Target: volume per atom of CuWO4 (P-1) equal to 11.18 Å³ (tolerance 0.01 Å³). Varied: strain along [001] under uniaxial stress. Method: PBEsol, VASP 6.6.1. No runs are provided outside the set 0, +1, +2 and +3 %.

The first run, at 0 %, gives 11.04 Å³.

The current value is too low. Since stretching a crystal usually gives it more volume, the next setting is +1 %, which gives 11.11 Å³.

Fitting a straight line to the last two results puts the target near +2.0 %. The run at +2 %, the closest available setting, gives 11.18 Å³.

That lies within the tolerance, so no further runs are made.